The question is which strain along [001] under uniaxial stress brings the mean nearest-neighbour distance of LaAlO3 (I4/mcm) to 2.0459 Å, within 0.0004 Å. Calculations with PBE in Quantum ESPRESSO answer it. Runs are available only at 0, +1, +2 and +3 %.

The search begins at 0 %, with a result of 2.0402 Å. Current result: too low. Because stretching a crystal usually moves its atoms apart, the search moves to +1 %. Result: 2.0431 Å. The last two runs, joined by a straight line, put the target near +2.0 %. The run at +2 %, the closest setting available, gives 2.0457 Å. This meets the target. Result: +2 %, 2.0457 Å, after three runs.